For 11 crystals that contain aluminium, the elastic constant C44 is computed candidate by candidate with SevenNet-0 in SevenNet until one reaches 34.6 GPa within 2.0 GPa. For each candidate, the formation energy is available from earlier calculations and is given in the table below.

```
candidate   structure  formation energy (eV/atom)
Al2GaIn2P5        R3m                       -0.40
Sc2AlBiO6       P-6m2                       -2.58
Al5SbP2N2         R3m                       -0.49
AlGaB2N4         P3m1                       -0.75
Zr2NbMn8Al       P3m1                       -0.20
Al5GaAs2N4       P31m                       -0.62
Al2CoCu       Heusler                       -0.41
KAlTe2           P3m1                       -0.62
YAlIn2O6           R3                       -2.38
AlCo2Mo        P4/mmm                       -0.22
TiAl2CoNi2       P3m1                       -0.66
```

For crystals that contain aluminium, a lower elastic constant C44 is mostly found together with a higher formation energy, according to earlier results. Candidates are chosen accordingly. The first candidate, Al2GaIn2P5, gives an elastic constant C44 of 25.9 GPa. The result is too low. Next is a crystal with a lower formation energy: TiAl2CoNi2, with -0.66 eV/atom. It gives 34.9 GPa. This crystal meets the criterion. The search ends after two runs.